The task is to find the pressure that brings the band gap of Ba2TiSnO6 (P4/mmm) to 1.875 eV, within 0.010 eV. Each run is a calculation with PBE in SIESTA 5.4.2. The calculations are limited to the settings 0, 3, 6, 9 and 12 GPa.

Step 1: run at 0 GPa. The value is 1.589 eV. A first result below the target at the outermost setting leaves only one direction open. The search therefore turns to 6 GPa and finds 1.879 eV. The result agrees with the target 1.875 eV within the tolerance. We stop after two runs.